Task: find which of 11 crystals that contain antimony has an effective electron mass of 0.10 mₑ, within 0.01 mₑ. Effective electron mass is calculated one candidate at a time with PBE+D3 in CP2K 2026.2. The band gap of each candidate is known from earlier calculations and is listed below.

| candidate | band gap (eV) |
|---|---|
| BiSbSe2Cl2 (P2_1/m) | 1.378 |
| Al3Sb2As (P3m1) | 0.404 |
| Bi2Sb2TeSe2S3 (Pm) | 0.455 |
| SrBiSbO6 (P312) | 1.434 |
| AlIn3SbP3 (R3m) | 0.320 |
| Al4SbAs3 (P-43m) | 0.822 |
| Al4SbAs3 (Amm2) | 0.836 |
| Al2SbP (P-4m2) | 0.620 |
| Al3Ga2Sb4As (Imm2) | 0.471 |
| Al3SbAs2 (I-4m2) | 1.143 |
| Cs2AgSbBr6 (Fm-3m) | 0.888 |

Among crystals that contain antimony, a larger band gap has mostly gone with a larger effective electron mass in earlier results. The search uses this to choose candidates. Starting with Al3Ga2Sb4As, the calculated effective electron mass is 0.15 mₑ. To bring the value down, AlIn3SbP3 (band gap 0.320 eV, so smaller) is tried: 0.06 mₑ. Linear estimate: band gap near 0.387 eV. The nearest remaining candidate, Al3Sb2As at 0.404 eV, gives 0.10 mₑ. With this result inside the tolerance, this crystal is the answer. The search ends.